Picking from crystals of three elements the crystal closest to a target minimum direct gap

We look among 9 crystals of three elements for one whose minimum direct gap is 2.1 eV, to within 0.2 eV. Each candidate is calculated separately with B3LYP in the unnamed code. Structure relaxation was done separately, with PBE.

The mean atomic mass of every candidate is already known:

| candidate | structure | mean atomic mass (u) |
|---|---|---|
| AlIn5N6 | Pmm2 | 57.09 |
| Sc2Si2O7 | C2/m | 23.46 |
| Ga5AsP4 | R3m | 54.74 |
| Lu2Si2O7 | C2/m | 47.10 |
| Ge2Bi2Te5 | Cm | 133.47 |
| HfSi6C7 | R3m | 30.79 |
| CdSiO3 | Cm | 37.70 |
| Ga3InO6 | Cm | 42.00 |
| CaCrO4 | I4_1/amd | 26.01 |

Earlier results for crystals of three elements show that those with a higher mean atomic mass mostly have a smaller minimum direct gap. That guides the choice here. Ge2Bi2Te5 first. Its minimum direct gap is 0.7 eV. Too low, so we go to a lower mean atomic mass: AlIn5N6 (57.09 u), which gives 1.2 eV. Since that is too low, we pick a crystal with a lower mean atomic mass, namely Ga3InO6 at 42.00 u. It gives 3.7 eV. A linear estimate puts the required mean atomic mass at about 51.66 u. Among the remaining crystals Ga5AsP4, at 54.74 u, is nearest. Its result is 2.2 eV. This is the crystal that was sought, with a value matching 2.1 eV.